## The shear modulus across crystals of space group Cm and the search for a target value

The target is a shear modulus of 31.6 GPa, within 3.0 GPa, among 13 crystals of space group Cm. We evaluate the candidates singly with MACE-MPA-0 in MACE. The table below lists the volume per atom of every candidate from earlier calculations.

| candidate | volume per atom (Å³) |
|---|---|
| Si2Ge2SnPb | 26.64 |
| Hf3Ta5C5 | 13.75 |
| MnCo2Ni4PtB8 | 8.30 |
| TaNb3As2P2 | 16.46 |
| Ti3NbCN3 | 9.95 |
| Ga3SbAsP | 24.43 |
| Y5ScAs3Te3 | 26.39 |
| Al5InAs3P3 | 22.81 |
| AlIn5P6 | 25.59 |
| Nb5Se3S | 18.51 |
| TaVH | 11.46 |
| Lu3AlO6 | 13.53 |
| Nb2AsP3 | 16.44 |

Earlier results for crystals of space group Cm show that those with a larger volume per atom mostly have a lower shear modulus. This guides the choice of candidates. For TaVH, the first candidate, we obtain a shear modulus of 55.0 GPa. Too high. The next candidate, Nb2AsP3, has a larger volume per atom (16.44 Å³) and yields 77.3 GPa. The rule of thumb fails for Nb2AsP3, whose result moves away from the target, showing that the volume per atom does not settle everything. The search proceeds. Since the value lies above the target, we choose a larger volume per atom and calculate Ga3SbAsP (24.43 Å³), which gives 33.1 GPa. This crystal is the one the search looks for, so it ends here.